For Ge5Sn3 (R3), we look for the share of Ge replaced by Si that brings the density of states near the Fermi level to 0.320 states/eV per atom, allowing a tolerance of 0.005 states/eV per atom. Each run is an optB86b-vdW calculation in VASP. Before these calculations, the structures were relaxed with a different method, r2SCAN. Only the following settings can be computed: 0, 20, 60, 80 and 100 %.

Our starting point is 60 %. There the result is 0.283 states/eV per atom. The value is below the target. With only one run we cannot yet tell the direction, so we try 20 % next, which gives 0.319 states/eV per atom. This is within the tolerance, so the search ends here.